# Finding a target band gap among crystals of space group P3m1

We search 12 crystals of space group P3m1 for a band gap of 2.149 eV within 0.200 eV, running GLLB-SC in GPAW on one candidate after another. Before these runs, r2SCAN relaxes each crystal structure. Below, the table shows the mean atomic mass already available for all candidates.

| candidate | mean atomic mass (u) |
|---|---|
| Ga3AlN4 | 37 |
| TiZnN2 | 35 |
| AlGaSbAs | 73 |
| Zn5CdS6 | 53 |
| MgCdSeS | 62 |
| Zn2Cd2SeS3 | 66 |
| ScGaN2 | 36 |
| ZnCd2TeSe2 | 96 |
| ScAl3N4 | 23 |
| MgZn2Se3 | 65 |
| HfZnN2 | 68 |
| Mg4SiGeO8 | 23 |

Earlier results for crystals of space group P3m1 show that a higher mean atomic mass mostly goes with a smaller band gap. This guides the choice of the next candidate.

The first candidate is Zn5CdS6, with a band gap of 2.965 eV. That is too high, so the next candidate has a higher mean atomic mass: MgCdSeS, at 62 u. It gives 3.211 eV. Contrary to the guiding rule, MgCdSeS lands further from the target. The mean atomic mass does not decide the outcome alone, and we go on. To bring the value down, we pick a crystal with a higher mean atomic mass, AlGaSbAs at 73 u. It gives 0.963 eV. Below target. Next comes Zn2Cd2SeS3, with a lower mean atomic mass (66 u), and the result is 2.261 eV. This crystal fits the target of 2.149 eV, and the search stops here.